**Pressure as a handle on the band gap of BaTiO3 (R3m)**

In this exercise, the pressure is varied until the band gap of BaTiO3 (R3m) lies within 0.030 eV of 2.496 eV. The band gap is calculated with PBE in VASP. Runs can only be set up at the following settings: 0, 3, 6 and 12 GPa.

A first calculation at 0 GPa yields 2.566 eV.
Since the starting setting was an extreme one and its result came out too high, the search can only move in one direction. Trying 3 GPa gives 2.399 eV.
Since 2.496 eV lies between the results for the adjacent settings 0 GPa and 3 GPa, and neither is within the tolerance, no available setting fits. The best we can report is 0 GPa, giving 2.566 eV. Linear interpolation between the two suggests about 1.3 GPa.